Search over 12 crystals that contain platinum. Target density: 10.634 g/cm³ within 0.400 g/cm³. Each candidate is a separate TPSS calculation in VASP.

Known mean atomic mass of each candidate:

```
candidate	mean atomic mass (u)
PdPtSiGe (Pmc2_1)	100.55
AuPt (CsCl type)	196.03
CoNi2PtSi4 (Pm)	60.47
Ti2PdPtSi4 (Pm)	63.70
K2PtBr6 (Fm-3m)	83.63
BaPtGe (P-6m2)	135.01
MnCoNiPt (Pmmm)	91.91
TiAlPtRu (P4mm)	92.75
Pt2SiGe (Pmc2_1)	122.72
PdPt (P4/mmm)	150.75
MnGaPt2 (Heusler)	128.71
Hf3Pt (Pm-3n)	182.64
```

Among crystals that contain platinum, a higher mean atomic mass mostly goes with a higher density. This is known from earlier results. The search uses it to pick candidates.

Starting candidate: Ti2PdPtSi4, with 6.934 g/cm³. The result is below the target. PdPtSiGe has a higher mean atomic mass (100.55 u) and is tried next. It gives 10.667 g/cm³. This crystal fits. The search is complete after two runs.